# Target mean nearest-neighbour distance within a set of crystals of four elements

This report tracks a search among 13 crystals of four elements for a mean nearest-neighbour distance of 1.9660 Å within 0.0300 Å, using PBE in VASP, one candidate per run. Known mean atomic masses of the candidates:

```
candidate	mean atomic mass (u)
TaNbW2C4 (P2/m)	86.2
Al5In3P4N4 (Cm)	41.2
In4Sb2AsP (Pm)	101.1
Li6WSiO8 (Pm)	23.8
NbCr2CN2 (P3m1)	39.5
Bi4TeSO4 (P4/nmm)	106.0
TiMn2Co4Sb (P4/mmm)	64.4
KAs4IO6 (P6/mmm)	46.8
Sc2GeSeS3 (Imm2)	48.2
Al3CoPtIr (P4mm)	87.9
Si2GeSnS8 (P3)	42.0
BaPbTeSe (R3m)	137.8
Al5GaP5N (Cm)	31.1
```

The choice is guided by earlier results for crystals of four elements: there, a higher mean atomic mass mostly means a larger mean nearest-neighbour distance.

1. The first calculation, for Al3CoPtIr, gives 2.5628 Å.
2. Since the value is too high, we pick Al5GaP5N, whose mean atomic mass is lower at 31.1 u. The result is 2.2331 Å.
3. Too high. We move to a lower mean atomic mass and take Li6WSiO8 (23.8 u), which gives 1.7969 Å.

The search has ended without a match. The results so far and the search rule put the wanted mean atomic mass between 23.8 u and 31.1 u, but no untried candidate falls in that range. The closest result came from Li6WSiO8, with 1.7969 Å.